At which strain along [0001] under uniaxial stress does the volume per atom of Co3PdSi3Ge (R3) reach 11.838 Å³, within 0.007 Å³? To answer this, we ran MACE-MPA-0 calculations in MACE. Runs exist for -3.6, -2.4, -1.2 and 0 % and for no other settings.

The first run, at -3.6 %, gives 11.791 Å³.

So far the result is too low. We know that stretching a crystal usually gives it more volume, so the search moves to -2.4 %. That run gives 11.835 Å³.

This is close enough to the target of 11.838 Å³, and the search ends after two runs.